## The thickness of a film with (11-20) faces at which SnPbSe2 (R-3m) reaches a given band gap

Using PBE in SIESTA, we look for the thickness of a film with (11-20) faces that gives SnPbSe2 (R-3m) a band gap of 0.757 eV, within 0.030 eV. Before these calculations were made, the structures were relaxed with r2SCAN, a different method. Only a discrete set of settings can be examined here, namely 4.3, 8.7, 13 and 17.3 Å.

At 17.3 Å, the starting point, the result is 0.622 eV. The first run used a setting at one end of the available range, and its value came out too low. Only the settings on one side of it therefore remain, and the next is 8.7 Å, which gives 0.985 eV. The results at 8.7 Å and 17.3 Å now bracket the target. A run at 13 Å, between them, gives 0.758 eV. This lies within the tolerance of the target, so the search ends after three runs.